## Searching crystals of space group P3m1 for a given Debye temperature

Take 10 crystals of space group P3m1. We're looking for a Debye temperature of 297.9 K, to within 10.0 K. We compute one candidate at a time, with PBEsol in Quantum ESPRESSO 7.5.

We already know the mean nearest-neighbour distance of each candidate from earlier calculations. Here they are.

| candidate | mean nearest-neighbour distance (Å) |
|---|---|
| AlGaTlP3 | 2.3929 |
| GaBSbP | 2.1458 |
| AlBSbP | 2.1534 |
| InBSbP | 2.1969 |
| MgZnCdTe3 | 2.7166 |
| ScAgS2 | 2.4775 |
| GaAlP2 | 2.3577 |
| ZnBeHgTe3 | 2.5645 |
| MgBeSe2 | 2.3107 |
| Zn3BeS4 | 2.2334 |

We look at earlier results for crystals of space group P3m1. Those with a larger mean nearest-neighbour distance mostly show a lower Debye temperature. So we choose with that in mind.

Start with InBSbP. It comes out at 352.9 K. That's above the target. We go for a larger mean nearest-neighbour distance: MgBeSe2, with 2.3107 Å. Result: 299.6 K. That is close enough to 297.9 K. We are done after two runs.